Calculations with PBEsol in Quantum ESPRESSO 7.5 serve to determine the biaxial strain in the (001) plane at which ZrO2 (P2_1/c) reaches a minimum direct gap of 3.944 eV, within 0.020 eV. The accessible settings are limited to -4.5, -3, -1.5 and 0 %, and no intermediate values can be run.

A first run at 0 % yields 3.645 eV.

Because the opening run used the extreme setting and fell short of the target, the remaining options all lie on one side of it. Next in line is −1.5 %, with a result of 3.705 eV.

A run further on, at −3 %, follows because the last step went the right way but stopped short. It gives 3.953 eV.

This meets the target of 3.944 eV within the tolerance, and no further runs are needed after three runs.